Screening crystals of the WC type for a chosen maximum zone-centre phonon frequency without LO shift

We have 12 crystals of the WC type, and we want the one whose maximum zone-centre phonon frequency without LO shift comes to 228 cm⁻¹, give or take 10 cm⁻¹. Each candidate gets its own MACE-MPA-0 calculation in MACE 0.3.16. Each candidate's mean nearest-neighbour distance is already known from earlier calculations, and the table collects them:

| candidate | mean nearest-neighbour distance (Å) |
|---|---|
| MoN | 2.172 |
| HfV | 2.867 |
| TiV | 2.788 |
| AgSn | 3.027 |
| WP | 2.458 |
| CoAg | 2.720 |
| TaC | 2.275 |
| NbP | 2.518 |
| TiCu | 2.703 |
| NbCu | 2.807 |
| LuHf | 3.270 |
| ZrS | 2.634 |

To choose the next candidate, we lean on earlier results for crystals of the WC type, which show that those with a larger mean nearest-neighbour distance mostly have a lower maximum zone-centre phonon frequency without LO shift.

The first candidate is NbCu, which gives 193 cm⁻¹. As the result falls short of the target, CoAg, with a smaller mean nearest-neighbour distance of 2.720 Å, is calculated next and gives 189 cm⁻¹. With CoAg we actually got further from the target, which the rule of thumb didn't predict. Clearly the mean nearest-neighbour distance doesn't decide everything. As the result falls short of the target, ZrS, with a smaller mean nearest-neighbour distance of 2.634 Å, is calculated next and gives 289 cm⁻¹. Linearly, the last two results point to a mean nearest-neighbour distance near 2.686 Å. The closest candidate still open is TiCu at 2.703 Å, which gives 226 cm⁻¹. That settles it: this is the crystal we were looking for, found after four runs.